# Selecting from crystals that contain cadmium by maximum zone-centre phonon frequency without LO shift

Task: among 16 crystals that contain cadmium, identify one whose maximum zone-centre phonon frequency without LO shift is 559 cm⁻¹ to within 20 cm⁻¹. The maximum zone-centre phonon frequency without LO shift is obtained with PBEsol calculations in the unnamed plane-wave code, one crystal at a time. We begin with the volume per atom of each candidate, known from earlier calculations.

| candidate | structure | volume per atom (Å³) |
|---|---|---|
| Cd3Pd | Cu3Au type | 18.0 |
| GdCd | CsCl type | 25.6 |
| CdGeAsP | R3m | 24.1 |
| ZrAlCd2 | Heusler | 19.6 |
| ZnCdHg4S6 | Cm | 24.1 |
| Li2CdCo6Si3 | Cmmm | 11.2 |
| BeCdSi2As4 | I-4 | 21.1 |
| Ca3CdO4 | P4/mmm | 13.4 |
| Ti2CdSi | Pmmm | 16.0 |
| ZnCd3HgSe5 | Cm | 27.0 |
| Cd2Si2AsP3 | C2 | 21.5 |
| CdSnSe2 | P4/mmm | 24.2 |
| InCdSbS | R3m | 29.8 |
| Zn2CdO3 | P6_3mc | 13.1 |
| CdPbAs2 | I-42d | 29.5 |
| ZrCdO3 | R3c | 12.8 |

Earlier results for crystals that contain cadmium show that those with a larger volume per atom mostly have a lower maximum zone-centre phonon frequency without LO shift. This guides the choice.

Candidate 1 is CdGeAsP, with a maximum zone-centre phonon frequency without LO shift of 303 cm⁻¹. The result is too low, so a crystal with a smaller volume per atom comes next: Ti2CdSi, with a volume per atom of 16.0 Å³. It gives 313 cm⁻¹. Below target, so the next candidate has a smaller volume per atom. This is ZrCdO3, at 12.8 Å³, giving 739 cm⁻¹. A straight line through the last two results puts the target at a volume per atom of about 14.2 Å³. Of those left, Ca3CdO4 is nearest (13.4 Å³) and gives 479 cm⁻¹. Too low. We therefore take Zn2CdO3, whose volume per atom is smaller (13.1 Å³), and obtain 559 cm⁻¹. The result agrees with the target of 559 cm⁻¹ within the tolerance, so this is the crystal sought.